The target is a minimum direct gap of 4.743 eV for SiGeO4 (P321), within 0.008 eV. We calculate with r2SCAN in GPAW to locate the biaxial strain in the (0001) plane that gives it. Runs are available at -2.4, -1.6, -0.8 and 0 % and at no other setting.

A first calculation at -2.4 % gives 4.800 eV. With the first run at an end setting already too high, the search continues in the one direction left open. It tries -1.6 % and obtains 4.765 eV.

The last two runs define a straight line that hits the target at about -1.10 %. We calculate at the nearest available setting, -0.8 %, which gives 4.727 eV. Settings -1.6 % and -0.8 % are neighbours, and their results enclose the target of 4.743 eV. Neither result lies within the tolerance, so the search stops without a match. The nearest result belongs to -0.8 % (4.727 eV), and a straight line between the two reaches 4.743 eV at roughly -1.14 %.